### Which biaxial strain in the (001) plane gives GaCuSiO4 (Cc) the wanted band gap

We search for the biaxial strain in the (001) plane that brings the band gap of GaCuSiO4 (Cc) to 0.617 eV, allowing 0.010 eV, using PBE in VASP. We can run the calculation at -1.5, 0, +1.5 and +3 %, but not at any other setting.

The search begins at 0 %, which gives 0.690 eV. The first value is too high, and one point gives no direction. The run at +1.5 % returns 0.764 eV. From the last two runs, a linear estimate gives −1.5 %. At −1.5 %, the closest available setting, the result is 0.618 eV. That meets the target of 0.617 eV within the tolerance. The search ends after three runs.